The question is which of 11 crystals of space group Amm2 reaches a Debye temperature of 601.1 K, to within 20.0 K. Each candidate is calculated in turn using PET-OMAD-S in UPET.

The mean nearest-neighbour distance of each candidate is known from earlier calculations and is listed in the table below.

\begin{tabular}{lr}
\hline
candidate & mean nearest-neighbour distance (Å) \\
\hline
WMoO5 & 1.90 \\
LaHfPt2 & 2.83 \\
YSc2In2N5 & 2.26 \\
Ga2In2SbP3 & 2.46 \\
Ti3Mo3Si4 & 2.46 \\
Y3Mg3CuAg2 & 2.83 \\
ZnCd3TeSe2S & 2.55 \\
Sc6Al3GaN10 & 2.12 \\
Al2In2SbP3 & 2.46 \\
CsRbAg4I6 & 2.97 \\
Si7C & 2.14 \\
\hline
\end{tabular}

The next candidate was chosen using a trend from earlier results for crystals of space group Amm2: a larger mean nearest-neighbour distance mostly goes with a lower Debye temperature. The first candidate is Sc6Al3GaN10, and its Debye temperature comes out as 903.0 K. Because this is too high, we move to a larger mean nearest-neighbour distance and calculate ZnCd3TeSe2S, whose mean nearest-neighbour distance is 2.55 Å. This gives 194.9 K. The last two results give a linear estimate of about 2.30 Å for the mean nearest-neighbour distance. Among the candidates left, YSc2In2N5 is closest with 2.26 Å, and its result is 594.4 K. This crystal meets the target within the tolerance, which ended the search after three runs.